Thickness of a film with (100) faces required for a target band gap in GaAlN2 (P-4m2)

The question is which thickness of a film with (100) faces brings the band gap of GaAlN2 (P-4m2) to 1.96 eV, with a tolerance of 0.04 eV. It is answered with LDA calculations in CP2K 2026.2. Geometries come from a prior relaxation with PBEsol. No runs can be made at settings other than 4.7, 7.9, 11 and 14.1 Å.

The search begins at 14.1 Å, which gives 2.07 eV.

The first run used the setting at one end of the range. Its value was too high. Only settings on one side are left, so 11 Å is next. It gives 1.98 eV.

The result lies close enough to the target of 1.96 eV, so no further run is needed.